**Which of the crystals that contain selenium meets a target degree of spin polarisation near the Fermi level**

Here the question is which of 10 crystals that contain selenium reaches a degree of spin polarisation near the Fermi level of 40.2 %, within 4.0 %. We answer it by calculating one candidate after another with PBEsol in Quantum ESPRESSO. We take the geometries from an earlier relaxation with PBE. For every candidate, the mean atomic mass is available beforehand and appears in the table below.

\begin{tabular}{lrr}
\hline
candidate & structure & mean atomic mass (u) \\
\hline
RbTiSeO & Pmm2 & 57 \\
KLaRu2Se6 & P4/mmm & 85 \\
Cr2TeSe & P-3m1 & 78 \\
Fe2TeSe & P-3m1 & 80 \\
CdNiAu3Se4 & P-43m & 120 \\
MnSnSe3 & R3 & 82 \\
CdNiAg3Se4 & P-43m & 90 \\
CrSe & NiAs type & 65 \\
TaCrSe4 & Cmmm & 91 \\
CsTiSeO & Pmm2 & 69 \\
\hline
\end{tabular}

The search draws on a trend among crystals that contain selenium: in earlier results, those with a higher mean atomic mass mostly show a lower degree of spin polarisation near the Fermi level.

First in line is Cr2TeSe, with a calculated degree of spin polarisation near the Fermi level of 48.9 %. The value lies above the target, and MnSnSe3, with a higher mean atomic mass of 82 u, comes next. The calculation yields 12.9 %. From the last two results, a linear estimate places the target at a mean atomic mass of about 79 u. We choose Fe2TeSe, whose mean atomic mass of 80 u is nearest, and obtain 40.0 %. With this result, the search has found the crystal it looks for.